Tuning the volume per atom of Gd2O3 (C2/m) by biaxial strain in the (001) plane

Using LAMMPS with rigid-ion Morse, we change the biaxial strain in the (001) plane for Gd2O3 (C2/m) until its volume per atom lies within 0.1 Å³ of 14.8 Å³. No setting other than -3.6, -2.4, -1.2 and 0 % can be run.

We start at -2.4 % and obtain 14.3 Å³. The value so far is too low. Since stretching a crystal usually gives it more volume, the next setting is -1.2 %, which gives 14.5 Å³. The linear estimate from the last two runs is about +0.6 %, so the next run is at 0 %, the closest available setting: 14.8 Å³. The result is close enough to 14.8 Å³, and the search ends here.